## Search among crystals of three elements for a given minimum direct gap

The question is which of 11 crystals of three elements has a minimum direct gap of 6.0 eV, within 0.2 eV. The minimum direct gap is calculated with AM05 in VASP, one candidate after the other. Before these calculations, all structures had been relaxed with r2SCAN.

Candidates and their known mean atomic mass:

| candidate | mean atomic mass (u) |
|---|---|
| Sr4Nb2O9 (P-3m1) | 45 |
| K2SnBr6 (Fm-3m) | 75 |
| ZnRh2O4 (spinel) | 48 |
| TeSeO6 (R-3) | 38 |
| TaNbO5 (P2/m) | 51 |
| Cu7AgO4 (C2/m) | 51 |
| LuPO4 (I4_1/amd) | 45 |
| YPO4 (I4_1/amd) | 31 |
| TlAgS (Pnma) | 115 |
| Nb2Pb4O9 (P-3m1) | 77 |
| La3NbO7 (Cmcm) | 57 |

The search relies on a rule for crystals of three elements. From earlier results, those with a higher mean atomic mass mostly show a smaller minimum direct gap. We start with K2SnBr6. It gives 1.2 eV. This falls short. The next candidate, TeSeO6, has a lower mean atomic mass of 38 u. Its result is 1.3 eV. This is too low. So a crystal with a lower mean atomic mass is next: YPO4, with 31 u. It gives 6.1 eV. This crystal is the match. The search took three runs.